Which thickness of a film with (001) faces brings the minimum direct gap of CaSe (rock salt) to 2.190 eV, within 0.010 eV? Calculations with PBE in VASP can answer this. The available settings are limited to 5.9, 8.8, 11.8 and 14.7 Å, so the answer has to be taken from among these.

At 8.8 Å, the calculation gives 2.281 eV.

That is too high, and a single run does not show which way to go, so the next run was at 14.7 Å. It gave 2.189 eV.

This lies within the tolerance, so the search ends here.